### Finding a suitable band gap among crystals of space group I-42m that contain oxygen

The task is to find which of 12 crystals of space group I-42m that contain oxygen has a band gap of 4.47 eV, within 0.10 eV. We shall calculate the band gap with PBE in GPAW 26.7.0, taking one candidate after another.

Earlier calculations provide the following values of the formation energy for the candidates.

| candidate | formation energy (eV/atom) |
|---|---|
| LaSc2BiO6 | -2.836 |
| CaZr2PbO6 | -2.861 |
| ZrHf3O8 | -3.415 |
| Zr3TiO8 | -3.315 |
| Zn2GeO4 | -1.501 |
| GeSn3O8 | -1.488 |
| GeFe2O4 | -1.117 |
| BaSn2PbO6 | -1.761 |
| SrSn2PbO6 | -1.782 |
| CaSn2PbO6 | -1.765 |
| LaAl2BiO6 | -2.625 |
| Rb3NbO8 | -1.406 |

Earlier results for crystals of space group I-42m that contain oxygen show that those with a higher formation energy mostly have a smaller band gap. We use this to guide our choice.

First, GeFe2O4: the calculation gives 0.00 eV. That falls short of the target, so we choose a candidate with a lower formation energy, namely ZrHf3O8 at -3.415 eV/atom. The calculation gives 4.43 eV. This lies within the tolerance, so we have found our crystal after two runs.